Using r2SCAN+rVV10 in the unnamed plane-wave code, we go through 15 crystals of space group R3m one by one, looking for a minimum direct gap of 2.0 eV within 0.1 eV.

Below is the volume per atom of each candidate, as found in earlier calculations.

| candidate | volume per atom (Å³) |
|---|---|
| SiPbTeC | 26.601 |
| GeSb2Se4 | 25.923 |
| La4Te3S3 | 33.707 |
| K2HN | 20.089 |
| Ga3B2P5 | 16.614 |
| ScZnInO4 | 12.502 |
| MoSe2 | 20.644 |
| Ga5As3P2 | 21.503 |
| Si4Sn | 22.666 |
| MgZnO2 | 11.735 |
| Sb2TeSe2 | 28.948 |
| Al3GaInP5 | 21.334 |
| ZrSi6C7 | 11.089 |
| Ga3B2As5 | 18.867 |
| Sc3AlInN5 | 10.948 |

Among crystals of space group R3m, a larger volume per atom has mostly gone with a smaller minimum direct gap in earlier results. We use that to guide the choice. The search begins with ZrSi6C7. Its minimum direct gap is 1.2 eV. Below the target. Sc3AlInN5 has a smaller volume per atom, 10.948 Å³, and gives 2.0 eV. That fits the target of 2.0 eV, so this crystal is the answer.